The question is at which share of Ni replaced by Pt the Debye temperature of MnFeNi6 (Fm-3m) reaches 341 K, within 6 K. We answer it with PET-OMat-S calculations in UPET 0.3.1. We can only run the calculation at a fixed set of settings, namely 33.3, 66.7, 83.3 and 100 %.

So first we try 83.3 %. That gives 319 K. That's under the target, and a single run doesn't show the direction. So we try 33.3 %, and that gives 398 K. A straight line through the last two results hits the target at roughly 69 %. The nearest setting to that is 66.7 %, which gives 337 K. Since this is within the tolerance of the target value, there is no need for another run.

For reference, here is every run in the order it was made.

| share replaced (%) | elastic Debye temperature (K) |
|---|---|
| 83.3 | 319 |
| 33.3 | 398 |
| 66.7 | 337 |